This section shows how the biaxial strain in the (0001) plane needed for an in-plane stress of -0.06 GPa in PBr3 (P6_3) can be found by calculation. We accept a deviation of 0.01 GPa and use rev-vdW-DF2 in VASP 6.6.1. In the present case, a calculation can be run at -1, -0.5, +0.5 and +1 % only.

The first run, at +0.5 %, gives 0.06 GPa.
The current value is too high. From physics we expect the following: more stretching needs more tensile stress. Following this, we continue with -1 % and obtain -0.14 GPa.
A linear estimate from the last two runs places the target near -0.40 %. The closest setting we can use is -0.5 %, and there the result is -0.07 GPa.
The result meets the target of -0.06 GPa within the tolerance, and no further runs are needed.